At which biaxial strain in the (110) plane does the in-plane stress of Sr2ZrSnO6 (P4/m) reach 1.6 GPa, within 0.3 GPa? We answer this with PET-OMat-S calculations in UPET. The choice of settings is limited to -1, -0.5, +0.5 and +1 %.

A first run at −0.5 % returns −1.7 GPa. The value so far is too low. Since more stretching needs more tensile stress, the next run uses +1 %. It gives 3.0 GPa. From the last two runs, a linear estimate gives roughly +0.55 %. The nearest setting is +0.5 %, with a result of 1.6 GPa. The run at +0.5 % gives 1.6 GPa and meets the target. In total the search needed three runs.